# Finding the pressure that gives TaVO5 (P2/m) the wanted lattice parameter a

I want to know at what pressure the lattice parameter a of TaVO5 (P2/m) comes to 3.68 Å, within 0.01 Å, and I determine this from PBEsol calculations run in the unnamed code. The settings open to me are 0, 5, 10 and 20 GPa. Nothing in between can be run.

At 5 GPa the result is 3.74 Å. Status: the value is too high. From physics, pressure usually shortens the lattice parameters. I therefore ran 10 GPa next, which returned 3.68 Å. This is close enough to the target of 3.68 Å, and the search ends after two runs.